The question is at which biaxial strain in the (0001) plane the effective electron mass of BaSrTi2O6 (R3m) comes to 0.617 mₑ, within 0.020 mₑ. It is settled by PBEsol calculations run in VASP 6.6.1. The settings open to us are limited to -2, -1, 0, +1 and +2 %.

Starting at 0 %: 0.757 mₑ. The result lies above the target, so a second run at +1 % is needed to find the direction. It gives 0.871 mₑ.

Following a straight line through the last two runs, about -1.2 % should hit the target. At -1 %, the nearest setting available, the result is 0.680 mₑ. A straight line through the last two runs reaches the target at about -1.7 %. The nearest available setting is -2 %, which gives 0.618 mₑ. Target reached within the tolerance after four runs, so no further runs are needed.

All runs above, in order of execution:

```
strain (%),electron mass (mₑ)
0,0.757
1,0.871
-1,0.680
-2,0.618
```